Finding the thickness of a film with (10-10) faces at which ZnO (wurtzite) reaches a target electron affinity

The electron affinity of ZnO (wurtzite) should come to 4.957 eV, within 0.020 eV. Calculations in the unnamed plane-wave code with PBE show at which thickness of a film with (10-10) faces this happens. Runs are possible only at 5.7, 8.5, 11.4 and 14.2 Å.

Starting at 8.5 Å, the calculation returns 4.746 eV. The value lies below the target, and a single point gives no direction. We therefore try 14.2 Å and get 4.946 eV. The result is close enough to the target of 4.957 eV. The search stops here.